## Search among crystals that contain sulfur for a given mean nearest-neighbour distance

Task: among 14 crystals that contain sulfur, find one with a mean nearest-neighbour distance of 2.17 Å ± 0.03 Å. Candidates are calculated one by one with PBEsol in VASP.

Already available for all candidates is the mean atomic mass:

```
candidate    structure  mean atomic mass (u)
Rb8GeSnS8        F-43m                 62.86
Cd5HgSe3S3          Cm                 91.31
Ge2Sn4Se3S3       P2/m                 79.43
Sc2ZrAs2SeS       Pmm2                 63.14
Zn3Be2Se2S3        R3m                 46.83
TlCu4S3         P4/mmm                 69.34
LiYS2            I-42d                 39.99
AlCuS2        P6_3/mmc                 38.66
In2S3               Cc                 65.16
Sn4TeSe2S         Pmm2                 99.06
MnZnS2           P-3m1                 46.11
Rb2Pt3Se2S2       Cmmm                108.69
ZrSeS            P2_13                 67.42
Y2Mn2S3O3        P-4m2                 43.19
```

In earlier results for crystals that contain sulfur, the mean nearest-neighbour distance is mostly larger where the mean atomic mass is higher. This was taken as a guide for the search among crystals that contain sulfur.

The first candidate is Sn4TeSe2S. Its mean nearest-neighbour distance comes out as 2.89 Å. Too high. Next is AlCuS2, whose mean atomic mass is lower (38.66 u). Result: 2.19 Å. This result meets the target of 2.17 Å, so the crystal sought has been found, after two runs.